Selecting from crystals of space group Pm that contain nitrogen by band gap

Calculations with r2SCAN in VASP are used to find which of 16 crystals of space group Pm that contain nitrogen has a band gap of 1.08 eV. Candidates are taken one by one, and a deviation of up to 0.09 eV is accepted. Relaxation of the structures was done earlier, using PBEsol. The known mean atomic masses of the candidates are listed below.

| candidate | mean atomic mass (u) |
|---|---|
| Hf3Ti2MoN6 | 67.60 |
| HfGe2N4 | 54.25 |
| Zr2NbCN2 | 52.56 |
| Si2GeSn3N8 | 42.64 |
| Zr4HfVN6 | 56.53 |
| Zr2Hf4C5N | 80.87 |
| Rb2Se2SN2O3 | 43.69 |
| Al2Ga2Sb3N | 71.59 |
| AlGa2InP3N | 48.52 |
| YScAl4N6 | 27.15 |
| Zr4HfWN6 | 67.61 |
| V3Ga3N8 | 33.86 |
| GaIn2BN4 | 45.78 |
| Zr3Si3N8 | 33.57 |
| Hf3Si3N8 | 52.27 |
| La8Se3S3N4 | 83.36 |

Previous results for crystals of space group Pm that contain nitrogen suggest a link: a higher mean atomic mass mostly comes with a smaller band gap. The choice of candidates follows this.

For a start, Zr2Hf4C5N is taken. Its band gap is 0.00 eV. The value lies below the target, so the next candidate needs a lower mean atomic mass. Zr4HfVN6, with 56.53 u, gives 0.00 eV. Since the value is too low, Zr3Si3N8 is chosen next for its lower mean atomic mass, 33.57 u. It gives 2.27 eV. Joining the last two results by a straight line suggests a mean atomic mass of about 45.61 u. GaIn2BN4, at 45.78 u, is the nearest remaining candidate and gives 1.08 eV. This crystal is the one that was looked for, and the search ends after four runs.